The task is to find the pressure at which Ta (bcc) has a density of 17.19 g/cm³, to within 0.02 g/cm³. The density is calculated with SCAN in GPAW. Runs are possible at 0, 1.5, 3 and 4.5 GPa and at no other setting.

We start at 0 GPa. The result is 17.07 g/cm³. The value so far is too low. Since pressure raises the density, the next setting to try is 1.5 GPa, which gives 17.19 g/cm³. This meets the target of 17.19 g/cm³ within the tolerance, and the search ends.